### Finding the share of Hf replaced by Ti at which Zr3Hf3N4 (Cm) reaches a given density

The question is at which share of Hf replaced by Ti the density of Zr3Hf3N4 (Cm) reaches 7.3 g/cm³, within 0.2 g/cm³. I answered it with PET-OMat-S calculations in UPET. Settings other than 0, 33.3, 66.7 and 100 % cannot be run.

The first setting is 100 %. The result is 6.0 g/cm³. With the first run at the limit of the range giving a value that was too low, every remaining setting lies on one side of it. Next in line was 33.3 %, which gave 8.8 g/cm³. The last two runs give a linear estimate of about 69 %. The next run is at 66.7 %, the nearest setting, and gives 7.4 g/cm³. This meets the target of 7.3 g/cm³ within the tolerance, and the search stops after three runs.